# Finding the biaxial strain in the (0001) plane that gives LuYO3 (P3m1) a desired band gap

To find out which biaxial strain in the (0001) plane gives LuYO3 (P3m1) a band gap of 5.80 eV, within 0.01 eV, we carry out a series of HSE06@PBE calculations in GPAW. The geometries used here come from an earlier relaxation with PBE. Calculations are available only at the following settings: -3, -1.5, 0, +1.5 and +3 %.

At +3 %, the first run gives 5.68 eV.

The opening run was placed at the edge of the range of settings. Its result fell short of the target, which leaves only the settings on one side to explore. Moving to +1.5 % gives 5.73 eV.

From a linear estimate based on the last two runs, the target should be reached near −0.6 %. The closest setting we can use is 0 %, and it yields 5.80 eV.

This is close enough to 5.80 eV to end the search, which took three runs in total.